GeO2 (P3_221): ionisation energy against thickness of a film with (0001) faces

Runs in GPAW with r2SCAN are used to find the thickness of a film with (0001) faces at which the ionisation energy of GeO2 (P3_221) comes to 8.702 eV, to within 0.010 eV. The available settings are 5.7, 7.6, 9.5 and 11.4 Å, and no others.

The first run, at 5.7 Å, gives 8.467 eV. 7.6 Å comes next and gives 8.593 eV. The opening run, made at the end of the range, came out too low, which left only one direction to search. The step was in the right direction but fell short. A run at 9.5 Å gives 8.627 eV. Closer, but not there yet. Going on to 11.4 Å gives 8.697 eV. This lies close enough to the target of 8.702 eV, and the search stops after four runs.